# Finding the share of Se replaced by Te that gives HfSn2Se5S (single layer) a chosen lattice parameter b

At which share of Se replaced by Te does the lattice parameter b of HfSn2Se5S (single layer) reach 20.877 Å, within 0.060 Å? Calculations with PET-OMat-S in UPET answer this. Calculations are available only at the following settings: 0, 40, 60, 80 and 100 %.

A first run at 0 % yields 19.915 Å. Since the first run already sat at one end of the range of settings and its value was too low, the remaining candidates all lie on one side of it. Of these, 60 % comes next, and it gives 20.577 Å. From a straight line through the two most recent results, the target lies at about 87 %. So the next run is at 80 %, the nearest available setting. It gives 20.849 Å. This meets the target. At 80 % the value is 20.849 Å, and the search took three runs.